# Searching crystals that contain zinc for a chosen mean nearest-neighbour distance

Which of 14 crystals that contain zinc has a mean nearest-neighbour distance of 2.9693 Å, within 0.0300 Å? We calculate the mean nearest-neighbour distance with PBE+D3 in CP2K 2026.2, one candidate at a time.

Before the search begins, the mean atomic mass is known for every candidate. The table lists these values.

| candidate | mean atomic mass (u) |
|---|---|
| CsRbCaZnBr6 (F-43m) | 80.33 |
| Mg3ZnO4 (Pm-3m) | 25.29 |
| ZnHg2Te3 (I-4m2) | 141.56 |
| MgZnBr4 (Cmmm) | 68.22 |
| Ca2ZnBi2 (Ibam) | 112.70 |
| CdZnS2 (P-4m2) | 60.48 |
| ZnCuSn2O6 (R3) | 46.23 |
| ZnCdC2O6 (R-3) | 29.78 |
| ZnIn2S4 (I-4) | 60.47 |
| Zn2CdSnO4 (P4mm) | 53.23 |
| ZnGa2S4 (I-4) | 47.58 |
| Zn2Ga (I4/mmm) | 66.83 |
| ZnSe (zinc blende) | 72.18 |
| CaZnSn2O4 (I4mm) | 50.86 |

For crystals that contain zinc, a higher mean atomic mass has mostly gone together with a larger mean nearest-neighbour distance in earlier results, and this helps us decide which candidate to try.

The first candidate is CaZnSn2O4, with a mean nearest-neighbour distance of 2.1105 Å. Too low. The next choice is Ca2ZnBi2, with a higher mean atomic mass of 112.70 u, and it yields 2.9537 Å. This crystal is the one we were looking for, so the search ends after two runs.